# Finding the pressure that gives MgZn3S4 (Pm-3m) the wanted volume per atom

I want to know at which pressure the volume per atom of MgZn3S4 (Pm-3m) comes to 15.347 Å³, within 0.080 Å³. To find out, I run SevenNet-0 calculations in SevenNet. I can only run the calculation at the following settings: 0, 2.5, 5, 7.5 and 10 GPa.

I start with a run at 2.5 GPa and obtain 16.516 Å³. My result is too high at this point. Since pressure lowers the volume per atom, the next setting should be 5 GPa. It gives 16.087 Å³.

A linear estimate based on the last two runs gives about 9.3 GPa. Since 10 GPa is the nearest setting available, I run it and find 15.386 Å³. That meets the tolerance, and the search is complete.